**Search for a target minimum direct gap among crystals that contain magnesium**

Calculations with rSCAN in VASP 6.6.1, made for one candidate at a time, are used to identify which of 15 crystals that contain magnesium has a minimum direct gap of 4.0 eV, within 0.2 eV.

Each candidate's mean atomic mass, known beforehand, is given in the following table.

| candidate | structure | mean atomic mass (u) |
|---|---|---|
| MgTe | wurtzite | 76 |
| MgSe | wurtzite | 52 |
| Mg2In2CdSiO8 | Cm | 39 |
| Na2MgC2O6 | R-3 | 17 |
| MgAl2C2 | P-3m1 | 20 |
| Ba4MgO5 | I4/m | 65 |
| MgSe2 | P6_3/mmc | 61 |
| MgSe | zinc blende | 52 |
| BaCaMg4Bi4 | P2/m | 111 |
| Mg3SeS2 | P3m1 | 36 |
| MgZnTe2O8 | P2 | 39 |
| MgS | P6_3mc | 28 |
| MgCd2Te2S | I-4m2 | 89 |
| MgCO3 | R-3c | 17 |
| Mg2C3 | Pnnm | 17 |

Previous results show a trend within crystals that contain magnesium: a higher mean atomic mass mostly goes with a smaller minimum direct gap. The search uses this to choose. As a starting point, Mg2In2CdSiO8 is calculated, giving a minimum direct gap of 2.0 eV. This is too low, so a crystal with a lower mean atomic mass comes next: Na2MgC2O6, whose mean atomic mass is 17 u. It gives 5.3 eV. From a straight line through the two latest points, a mean atomic mass of about 26 u is expected to meet the target. Next comes MgS, whose mean atomic mass of 28 u is the closest available, with a result of 4.1 eV. With this value inside the tolerance, the search is complete after three runs.